**Exercise: screening crystals of two elements for a target elastic constant C11**

Exercise: search 11 crystals of two elements for an elastic constant C11 of 342.7 GPa. The tolerance is 20.0 GPa. We calculate one candidate at a time with PBE in SIESTA 5.4.2.

Before starting, we collect the mean nearest-neighbour distance of each candidate. These results come from earlier calculations and appear in the table below.

\begin{tabular}{lr}
\hline
candidate & mean nearest-neighbour distance (Å) \\
\hline
FeCo (CsCl type) & 2.4715 \\
CdPt3 (Cu3Au type) & 2.8580 \\
OsO3 (ReO3 type) & 1.8838 \\
NaGa3 (Fm-3m) & 2.9801 \\
AlW3 (Pm-3n) & 2.5793 \\
YIn3 (Cu3Au type) & 3.2911 \\
BAs (zinc blende) & 2.1013 \\
NbIr3 (Cu3Au type) & 2.7704 \\
ZrO2 (P4\_2/nmc) & 2.0859 \\
RbAu (CsCl type) & 3.5977 \\
TiCu (WC type) & 2.7028 \\
\hline
\end{tabular}

Among crystals of two elements, a larger mean nearest-neighbour distance mostly goes with a lower elastic constant C11. This is known from earlier results. It helps us choose the next candidate. Step 1: calculate FeCo. The result is 276.3 GPa. We are below the target. We therefore move to a smaller mean nearest-neighbour distance. The candidate BAs has 2.1013 Å and gives 256.7 GPa. The result for BAs moved away from the target. This goes against the rule of thumb. Clearly the mean nearest-neighbour distance is not all that counts. We continue the search. We are below the target. We therefore move to a smaller mean nearest-neighbour distance. The candidate OsO3 has 1.8838 Å and gives 583.9 GPa. From the last two points, a straight line predicts a mean nearest-neighbour distance of roughly 2.0441 Å. The nearest remaining crystal is ZrO2, with 2.0859 Å. It yields 338.6 GPa. The value matches the target within the tolerance. This crystal is the one sought, found after four runs.